Finding the pressure that gives ZnGa4HgS8 (C2) its target band gap

The question for ZnGa4HgS8 (C2) is at which pressure its band gap reaches 1.98 eV, within 0.01 eV. We answer it with revPBE calculations in GPAW. All structures used here come from an earlier relaxation with PBE. For this study, runs are limited to 0, 1.5, 3 and 6 GPa, with nothing in between.

We start at 1.5 GPa and get 1.81 eV.

Too low so far. One run is not enough to know which way to go, so a second one at 3 GPa follows, giving 1.88 eV.

The straight line through the two most recent runs hits the target around 5.1 GPa. At 6 GPa, the nearest available setting, we get 1.98 eV.

Close enough to the target of 1.98 eV, so we are done after three runs.

The runs described above are gathered in the following table, listed in the order they were run.

| pressure (GPa) | band gap (eV) |
|---|---|
| 1.5 | 1.81 |
| 3 | 1.88 |
| 6 | 1.98 |